The Fermi velocity of PtRh (P4/mmm) depends on the biaxial strain in the (110) plane. We seek the setting that gives 3.934 ×10⁵ m/s, within 0.010 ×10⁵ m/s, using calculations with PBEsol in VASP 6.6.1. The admissible settings for a run are -1.6, 0, +0.8 and +1.6 %. No other values can be treated.

We begin at 0 %, which yields 3.995 ×10⁵ m/s.

The result lies above the target. To learn in which direction to move, we make a second run at +1.6 % and obtain 3.860 ×10⁵ m/s.

A straight line through the last two runs reaches the target at about +0.72 %. The nearest available setting is +0.8 %, which gives 3.931 ×10⁵ m/s.

This lies within the tolerance of the target, and the search ends here after three runs.